The objective is to find, among 11 crystals that contain germanium, a crystal whose band gap is 0.536 eV within 0.100 eV. Each candidate is calculated separately with HSE06 in VASP. The crystal structures used here had previously been relaxed with PBE.

The table below lists the known mean atomic mass for each candidate.

\begin{tabular}{lrr}
\hline
candidate & structure & mean atomic mass (u) \\
\hline
Mg4Ti2SiGeO12 & R3 & 24 \\
GeSnSeS & Pm & 76 \\
Hf2GeSnO8 & Immm & 56 \\
Zn2GeSnO6 & R3 & 42 \\
GeC & wurtzite & 42 \\
GeSn4Te4Se & R3m & 114 \\
GeSnN2 & Ima2 & 55 \\
HfTi2GeO8 & P422 & 40 \\
Hf2GeN4 & P2\_1/m & 69 \\
Cs2Ge2I3Br3 & Pmmm & 103 \\
HfGe2SnO6 & P4/mmm & 54 \\
\hline
\end{tabular}

Previous results for crystals that contain germanium suggest that a higher mean atomic mass is mostly accompanied by a smaller band gap. The next candidate is chosen on this basis.

Starting with Cs2Ge2I3Br3, the calculation yields a band gap of 1.097 eV. The result lies above the target, so GeSn4Te4Se is taken next because of its higher mean atomic mass of 114 u. It gives 0.582 eV. This crystal meets the target of 0.536 eV within the tolerance and is the one sought.